Here is how I looked for the pressure that brings the lattice parameter b of AlCoCu (Pm) to 4.810 Å, within 0.004 Å. All runs used SevenNet-l3i5 in SevenNet. Runs are possible at 0, 2.5, 5 and 7.5 GPa and at no setting in between.

I started at 0 GPa, which gave 4.835 Å.

With the current value too high, and given that pressure usually shortens the lattice parameters, the sensible next step was 5 GPa. It produced 4.786 Å.

Drawing a straight line through the last two results puts the target near 2.6 GPa, so I went to the closest setting, 2.5 GPa, and got 4.810 Å.

This lands close enough to the target of 4.810 Å, and the search ended after three runs.